At which strain along [110] under uniaxial stress does the minimum direct gap of LiSbO2 (P4mm) come to 1.778 eV, to within 0.007 eV? Calculations with LDA in GPAW are used to find out. Settings other than -1.6, -0.8, 0 and +0.8 % cannot be run.

At -1.6 %, the calculated value is 1.795 eV.
The first run used a setting at one end of the range, and its result was too high. Only settings on one side of it remain, so 0 % is run next. It gives 1.715 eV.
The target lies between the results at -1.6 % and 0 %, so the next run is at -0.8 %, between them. It gives 1.758 eV.
Of the available settings, -1.6 % and -0.8 % are neighbours whose results lie on either side of the target of 1.778 eV, both outside the tolerance. -1.6 % gives the closest value, 1.795 eV. The target would be reached at about -1.23 % on a straight line between the two results.